## Crystals that contain molybdenum: selection by minimum direct gap

Sought: a crystal, out of 15 crystals that contain molybdenum, whose minimum direct gap is within 0.03 eV of 1.26 eV. Method: LDA. Program: GPAW. One candidate per run. Lattice parameters and atomic positions come from an earlier relaxation with PBE+D3(BJ).

Known mean atomic mass of the candidates:

```
candidate,structure,mean atomic mass (u)
WMoSeS3,Pm,76
WMoS4,Pmma,68
WMoTe3S,Cm,116
W2Mo2Se3S5,Pm,80
MoTeS,P6_3mc,85
Mo2Te2SeS,P3m1,93
W2MoSe2S4,Cm,83
WMo2S6,P3m1,63
W3MoSe7S,P3m1,103
W2Mo2Se5S3,Pm,88
WMoS4,Pm,68
Mo2SeS3,Pmn2_1,61
WMoSe4,P-6m2,99
W3MoTe3Se5,Pm,119
MoS2,R3m,53
```

For crystals that contain molybdenum, earlier results indicate that the minimum direct gap is mostly smaller when the mean atomic mass is higher. This is used to select candidates.

Starting with WMoS4 (Pmma) gives 1.39 eV. The result is too high. WMoSeS3, with a higher mean atomic mass of 76 u, follows and gives 1.50 eV. With WMoSeS3 the result moved away from the target. The dependence on mean atomic mass is only approximate, and further candidates are tried. Since the result exceeds the target, the search turns to Mo2Te2SeS, whose mean atomic mass is higher, at 93 u. Its result is 1.03 eV. Linear estimate from the last two points: target at a mean atomic mass of about 85 u. Closest remaining candidate: MoTeS, at 85 u. Result: 1.26 eV. With a deviation from 1.26 eV inside the tolerance, this crystal is the one sought.